**Selecting one of the crystals of four elements by its maximum zone-centre phonon frequency without LO shift**

To find which of 13 crystals of four elements has a maximum zone-centre phonon frequency without LO shift of 813.8 cm⁻¹ within 20.0 cm⁻¹, candidates are calculated one at a time with PBEsol in Quantum ESPRESSO 7.5. Earlier calculations give the bulk modulus of each candidate, as listed below.

```
candidate	bulk modulus (GPa)
Na2SnAs2S6 (P-3)	34
YSc2InN4 (P4mm)	182
BaYSe2F (P4/mmm)	60
Li6BrClO2 (P4/mmm)	54
Al3BP2N2 (P-4m2)	152
Mg2Cd2Te3Se (Fmm2)	41
Al4Co2NiPt (P4/mmm)	190
Ba2CuIO2 (R-3m)	44
ScInCu2O4 (R-3m)	144
ZrCu2WO6 (R-3)	221
AlGa2AsP2 (I-4m2)	80
Y2ScInN4 (P2/m)	179
Rb2TaNbO6 (P4/mmm)	195
```

Among crystals of four elements, a higher bulk modulus has mostly gone with a higher maximum zone-centre phonon frequency without LO shift in earlier results, and the search uses this as a guide.

First, Al3BP2N2 is calculated. Its maximum zone-centre phonon frequency without LO shift is 718.0 cm⁻¹. Too low, so Rb2TaNbO6 is tried next, with a higher bulk modulus of 195 GPa. Its result is 765.0 cm⁻¹. The value falls short of the target. Next is ZrCu2WO6, which has a higher bulk modulus (221 GPa), and it gives 802.1 cm⁻¹. Since the value is within the tolerance, this crystal is the answer, and no further crystals need to be checked.